We seek the pressure for which the density of WS3 (P6/mmm) equals 4.47 g/cm³ within 0.01 g/cm³. The calculations are done with PBEsol using the unnamed plane-wave code. Only the settings 0, 1, 2, 3 and 4 GPa were available for the runs.

At 0 GPa, the calculation yields 4.26 g/cm³. The result so far is too low. It is known that pressure raises the density. The next run therefore uses 1 GPa. It gives 4.32 g/cm³. The direction was right, but the step was too small. A run at 2 GPa goes further and yields 4.37 g/cm³. A straight line through the last two runs reaches the target at about 4.0 GPa. The nearest available setting is 4 GPa. It gives 4.47 g/cm³. The result falls within the tolerance. In total, the search took four runs.